At which biaxial strain in the (001) plane does SnO2 (rutile) have a minimum direct gap of 0.527 eV, within 0.005 eV? We answer this question with PBE calculations in VASP 6.6.1. For this question, the available settings are 0, +0.5, +1 and +1.5 %, and we cannot compute any values in between.

We begin with a run at 0 %, which gives 0.631 eV. I start at one end of the range, and the result is too high. This leaves settings on one side only. With +1 %, the value becomes 0.559 eV. Drawing a straight line through the last two results, we place the target at about +1.44 %. At +1.5 %, the nearest setting we can use, the result is 0.527 eV. Since the value is within the tolerance, the search ends.